The aim is to find the pressure giving TiSi (Pnma) a density of 4.358 g/cm³, accurate to 0.020 g/cm³. Each run is a PBE calculation in Quantum ESPRESSO. We can run calculations at 0, 5, 10 and 20 GPa and at no other settings.

The search begins with a run at 0 GPa, giving 4.229 g/cm³. The current value is too low. It is known that pressure raises the density, so 5 GPa is the sensible next step. The run at 5 GPa gives 4.367 g/cm³. The result lies within the tolerance, which ends the search after two runs. Interpolated between the runs, the setting for exactly 4.358 g/cm³ is about 4.67 GPa.